Selection among crystals that contain aluminium by transverse speed of sound

To find a crystal with a transverse speed of sound of 3.6 km/s (tolerance 0.1 km/s) among 12 crystals that contain aluminium, we calculated candidates individually with r2SCAN in VASP 6.6.1.

Below, the candidates are listed together with their volume per atom, taken from earlier calculations.

| candidate | volume per atom (Å³) |
|---|---|
| AlGa2N3 (Immm) | 9.03 |
| Ga3AlN4 (Cm) | 11.17 |
| AlBN2 (P3m1) | 8.22 |
| AlSb (wurtzite) | 29.54 |
| Al3InN4 (P-43m) | 11.56 |
| AlIn3SbP3 (Amm2) | 26.52 |
| Al3GaSbAs2P (Pm) | 23.73 |
| Al2PN (P-4m2) | 14.76 |
| SrAl2 (cubic Laves) | 23.45 |
| AlIn3N4 (P-43m) | 14.15 |
| AlIn2As3 (P3m1) | 26.51 |
| Al4SbAs2P (P3m1) | 23.79 |

In earlier results for crystals that contain aluminium, those with a larger volume per atom were mostly found to have a lower transverse speed of sound, and the candidates were selected accordingly.

1. For Al3GaSbAs2P, the first candidate, the calculated transverse speed of sound is 3.3 km/s.
2. Being too low, the value calls for a smaller volume per atom. For SrAl2, with 23.45 Å³, the result is 3.5 km/s.

No other candidates were needed, because this crystal meets the target of 3.6 km/s within the tolerance.